Which of the crystals that contain nickel has the maximum zone-centre phonon frequency without LO shift we need

The question for this entry: which of 14 crystals that contain nickel has a maximum zone-centre phonon frequency without LO shift of 562.90 cm⁻¹, within 20.00 cm⁻¹? We calculate the maximum zone-centre phonon frequency without LO shift with PET-OMat-S in UPET 0.3.1, one candidate at a time. Below is the mean atomic mass of each candidate, known before the search starts.

| candidate | mean atomic mass (u) |
|---|---|
| NiCuPdSn (Pmm2) | 87 |
| Ni4Pt4Si5Ge3 (Pm) | 86 |
| SrNi2O6 (P-31m) | 33 |
| AlCo3Ni4 (P2/m) | 55 |
| Ni3Cu3Sn2 (Pm) | 76 |
| MnAl2Ni3 (P4/mmm) | 47 |
| Ni4AgPdSn2 (R3m) | 86 |
| FeNiPt2 (P4/mmm) | 126 |
| Fe3Ni2Rh (P3m1) | 65 |
| MnCoNi6 (Pmm2) | 58 |
| Li2NiCuO4 (I-4m2) | 25 |
| Fe2Ni9Pt (P-3m1) | 70 |
| ZnNiC2O6 (R-3) | 24 |
| Ni3Pd (P-6m2) | 71 |

Earlier results for crystals that contain nickel show that those with a higher mean atomic mass mostly have a lower maximum zone-centre phonon frequency without LO shift. We use this to guide the choice among the candidates.

Our first calculation is for MnAl2Ni3: 340.64 cm⁻¹. To bring the value up we choose a lower mean atomic mass: Li2NiCuO4 has 25 u and gives 552.08 cm⁻¹. That is within the tolerance, so this is the crystal we were looking for.